Calculations with r2SCAN in VASP were used to determine the pressure at which the volume per atom of HfNb5CN5 (P3m1) reaches 10.83 Å³, within 0.02 Å³. No settings other than 0, 4, 8 and 12 GPa were considered in the calculations.

The search is started at 8 GPa, where 10.71 Å³ is obtained. The next run used 0 GPa, which gave 11.01 Å³. This setting was chosen on the side indicated by physics, since pressure lowers the volume per atom and the preceding value was too low. The last two runs, joined by a straight line, place the target at about 4.8 GPa. At 4 GPa, the nearest setting available, 10.84 Å³ is obtained. The target 10.83 Å³ is thereby reached within the tolerance, and no further runs were made.